# Searching among crystals that contain nickel for a crystal with a chosen quasiparticle mass enhancement

Which of 11 crystals that contain nickel reaches a quasiparticle mass enhancement of 2.660, within 0.060? To answer this, the quasiparticle mass enhancement is computed with PBEsol+DMFT in w2dynamics for one candidate at a time. A prior relaxation with PBEsol provided the crystal structures on which these calculations are based. The DMFT results are for the paramagnetic state at 600 K. Each candidate's maximum instantaneous d-shell moment has been calculated before, and the table below summarizes these results.

| candidate | structure | max. instantaneous moment of a d shell (μB) |
|---|---|---|
| Mn2NiS4 | C2/m | 2.21 |
| Fe2Ni2Ir5Si | P4/mmm | 2.15 |
| Co3Ni2Cu3 | P2/m | 1.71 |
| CaCoNiGe2 | I-4m2 | 1.42 |
| GaNi | CsCl type | 0.95 |
| NiS | rock salt | 1.07 |
| Co3Ni4Cu | P2/m | 1.70 |
| CaCoNiSi2 | I-4m2 | 1.37 |
| CoNi4 | C2/m | 1.71 |
| Co3Ni4Pt | P2/m | 1.71 |
| Ni2Pt | CdI2 type | 1.06 |

Among crystals that contain nickel, earlier results show that those with a larger maximum instantaneous d-shell moment mostly have a larger quasiparticle mass enhancement. This guides the choice of the next candidate.

For Ni2Pt, the first crystal calculated, the quasiparticle mass enhancement is 2.352. With the last result too low, CaCoNiGe2 is chosen next for its larger maximum instantaneous d-shell moment of 1.42 μB. Its calculation gives 1.436. Here the rule of thumb fails: CaCoNiGe2 moves the result away from the target, showing that the maximum instantaneous d-shell moment alone does not determine it. The workflow continues with another candidate. Since the result lies below the target, a crystal with a larger maximum instantaneous d-shell moment is taken next: Fe2Ni2Ir5Si, at 2.15 μB, which gives 1.869. Since the result lies below the target, a crystal with a larger maximum instantaneous d-shell moment is taken next: Mn2NiS4, at 2.21 μB, which gives 2.713. This crystal is therefore the one the search was looking for, and the search ends after four runs.